The search described here concerns the strain along [11-20] under uniaxial stress at which the density of HgSiPN (P3m1) attains 6.398 g/cm³, allowing a deviation of 0.005 g/cm³. It relies on calculations with PET-OMat-S, run in UPET 0.3.1. Calculations can be performed only at the following settings: -1.5, -0.75, 0, +0.75 and +1.5 %.

At 0 %, the first run produces a value of 6.421 g/cm³.

The result so far is too high. The relation that stretching a crystal usually lowers its density determines the side on which the search continues, and the calculation at +0.75 % yields 6.395 g/cm³.

The run at +0.75 %, giving 6.395 g/cm³, satisfies the target of 6.398 g/cm³ after two runs.